At which biaxial strain in the (100) plane does the in-plane stress of HfO2 (P4_2/nmc) come to 4.2 GPa, within a tolerance of 0.8 GPa? Calculations with HISS, carried out in the unnamed plane-wave code, are used to answer this. Runs were possible at -2.4, -1.2, +1.2 and +2.4 % only, and the discussion below is confined to these settings.

At -1.2 %, the initial calculation yields a value of -4.3 GPa. At +2.4 %, the calculation gives 6.6 GPa. This setting was selected because the preceding value was too low and because more stretching needs more tensile stress. From the last two runs, a linear estimate gives about +1.6 %. Of the available settings, +1.2 % lies closest, and it yields 3.7 GPa. This is sufficiently close to the target value of 4.2 GPa, and the search ends here.